### Lattice parameter c of Al2B4PN5 (Cm) as a function of pressure

The aim is to find the pressure at which Al2B4PN5 (Cm) has a lattice parameter c of 8.283 Å within 0.020 Å, using r2SCAN+rVV10 calculations in the unnamed plane-wave code. Runs are available only at 0, 0.5, 1 and 1.5 GPa.

We begin at 0 GPa and obtain 8.326 Å.

The current value is too high, and pressure usually shortens the lattice parameters. This points to 1 GPa as the next setting. It gives 8.184 Å.

A linear estimate from the last two runs puts the target near 0.30 GPa. The closest setting available is 0.5 GPa, and it yields 8.250 Å.

The available settings do not reach 8.283 Å within the tolerance. It lies between the results for 0 GPa and 0.5 GPa, which are neighbours. 0.5 GPa is nearest, with 8.250 Å. By linear interpolation, the target corresponds to about 0.28 GPa.